**Searching among crystals of space group I-42m for a given band gap**

The question is which of 9 crystals of space group I-42m has a band gap of 4.2 eV to within 0.2 eV. The band gap is obtained candidate by candidate from PBEsol calculations in VASP 6.6.1.

The following table gives the volume per atom of every candidate, as found in earlier calculations.

| candidate | volume per atom (Å³) |
|---|---|
| BaSrHf2O6 | 13.9 |
| Zr2GeSnO8 | 10.9 |
| CdAu2SnTe4 | 32.5 |
| In2CdSnP4 | 25.2 |
| MnAg2SnS4 | 22.5 |
| ZrHf2GeO8 | 10.7 |
| Li2ZnSnS4 | 20.8 |
| MgAg2GeS4 | 21.8 |
| Zn2InCuSe4 | 23.3 |

Since earlier results for crystals of space group I-42m show that a larger volume per atom mostly comes with a smaller band gap, we choose the next candidate with this in mind.

The first candidate is Li2ZnSnS4, whose band gap comes out at 1.8 eV. The value is too low. A smaller volume per atom should help, so we take ZrHf2GeO8, whose volume per atom is 10.7 Å³, and obtain 4.3 eV. This crystal satisfies the target of 4.2 eV, which ends the search.